For Lu2YSc3O9 (P3m1), the biaxial strain in the (0001) plane giving a volume per atom of 11.986 Å³ within 0.030 Å³ is located with PET-MAD-S 1.6 calculations in UPET. Calculations can be carried out only at -3, -1.5, 0, +1.5 and +3 %.

The first run, at −1.5 %, gives 11.815 Å³. It is known that stretching a crystal usually gives it more volume. With the current value too low, 0 % was therefore chosen next, and 11.980 Å³ was obtained. The target of 11.986 Å³ is thus met within the tolerance, and the search is concluded after two runs.